### The formation energy of Ga2Cd3GeO8 (Cm) as a function of the share of Cd replaced by Zn

For Ga2Cd3GeO8 (Cm), the aim is a formation energy of −1.480 eV/atom, within 0.009 eV/atom, and the quantity to be varied is the share of Cd replaced by Zn. The calculations were carried out at the PBE level in VASP 6.6.1. Calculations are, however, available only at 0, 33.3, 66.7 and 100 %, so the answer must be drawn from these settings alone.

A first calculation at 100 % produces −1.562 eV/atom. At the extreme setting tried first, the value came out too low. This leaves only the settings on one side of it, and of these 33.3 % is the next to be tried, yielding −1.448 eV/atom.

A linear estimate from the last two points places the target near 52 %, so the next run is at 66.7 %, the closest setting available. It gives −1.479 eV/atom. The search ends at 66.7 %, which gives −1.479 eV/atom and thus meets the target of −1.480 eV/atom. It required three runs.